### Finding a wanted defect formation energy within indium vacancies in crystals that contain arsenic

This search looked for a defect formation energy of 3.1 eV, within 0.1 eV, among 9 indium vacancies in crystals that contain arsenic. The defect formation energy was computed candidate by candidate with PET-OMAD-S in UPET 0.3.1.

Earlier calculations had already given the outward shift of the neighbours for every candidate. These values are shown in the table.

```
candidate   crystal structure                                                defect  mean outward shift of neighbours (Å)
In2SbAs                 P-4m2                          In vacancy, cell of 31 atoms                                  −0.5
In4BSb3As2                R3m  In vacancy (next to 1 As and 3 Sb), cell of 29 atoms                                  −0.5
In3Sb2As                 P3m1  In vacancy (next to 1 As and 3 Sb), cell of 23 atoms                                  −0.5
GaIn6As7                   Cm            In vacancy (site 1 of 6), cell of 27 atoms                                  −0.4
AlGaIn4As6                 Cm            In vacancy (site 3 of 4), cell of 23 atoms                                  −0.3
Ga3InAs4                 Amm2                          In vacancy, cell of 31 atoms                                  −0.4
Ga2In2As3P               P3m1           In vacancy (next to 4 As), cell of 31 atoms                                  −0.4
GaIn2Sb2As               P3m1  In vacancy (next to 3 As and 1 Sb), cell of 23 atoms                                  −0.3
In4As3P                  Cmm2            In vacancy (site 4 of 4), cell of 31 atoms                                  −0.4
```

Among indium vacancies in crystals that contain arsenic, a larger outward shift of the neighbours had mostly gone with a higher defect formation energy in earlier results. The search used this as a guide, within indium vacancies in crystals that contain arsenic only.

First, the In vacancy in In3Sb2As was calculated. Its defect formation energy came out as 2.4 eV. Below target, so the search moved to a larger outward shift of the neighbours: the In vacancy in GaIn6As7 (−0.4 Å) gave 3.1 eV. It matched 3.1 eV within the tolerance, which identified it as the crystal looked for. The search took two runs.